A search among crystals of space group R3m for a given minimum direct gap

The goal is a minimum direct gap of 7.0 eV, within 0.2 eV, among 10 crystals of space group R3m. The candidates are calculated one by one with GLLB-SC in GPAW. The geometries were taken from an earlier relaxation with PBE. The following table lists the mean atomic mass of all candidates, which is already available.

| candidate | mean atomic mass (u) |
|---|---|
| MgCdS2 | 50.2 |
| CdPbTeS | 119.8 |
| GaInAsP | 72.6 |
| KAgIBr | 88.4 |
| CdPbSe2 | 119.4 |
| GaCuAsBr | 72.0 |
| CdPbTe2 | 143.7 |
| CaTiO3 | 27.2 |
| Al2O3 | 20.4 |
| CdPbS2 | 95.9 |

The choice is guided by a pattern seen in earlier results for crystals of space group R3m: a higher mean atomic mass mostly comes with a smaller minimum direct gap. A first calculation for KAgIBr gives a minimum direct gap of 4.1 eV. Below target. The next choice is CaTiO3, with a lower mean atomic mass of 27.2 u. Its result is 5.1 eV. Because the result is too low, we choose Al2O3 next, whose mean atomic mass of 20.4 u is lower. Its value is 7.1 eV. Since the result agrees with the target value, 7.0 eV, within the tolerance, this is the crystal we wanted.